The task is to find, among 8 crystals that contain oxygen, one with a band gap of 5.611 eV ± 0.200 eV. Candidates are calculated one by one with AM05 in Quantum ESPRESSO. The geometries come from an earlier relaxation with LDA. The mean atomic mass of each candidate is listed below. These values are already known.

```
candidate	structure	mean atomic mass (u)
Fe2CO	R-3m	34.9
Zr2HfTiO8	Pmm2	44.7
Si2SnO6	C2	30.1
La2RuBiO6	Fm-3m	68.4
Li2Si2O5	Ccc2	16.7
Hf2TiNbO8	Pmmm	52.1
Ta2O5	Cmmm	63.1
Li2SiGeO5	Cc	21.6
```

In crystals that contain oxygen, mean atomic mass and band gap mostly move in opposite directions, according to earlier results. So a higher mean atomic mass points to a smaller band gap. This guides the choice. First comes Fe2CO, with a band gap of 0.000 eV. This is below the target. A candidate with a lower mean atomic mass is needed, and Li2SiGeO5 (21.6 u) is chosen. It gives 4.414 eV. By a straight line through the last two results, the target lies near a mean atomic mass of 18.0 u. Li2Si2O5 comes closest among the rest (16.7 u) and gives 5.486 eV. Its value meets the target of 5.611 eV. This is the crystal that was looked for.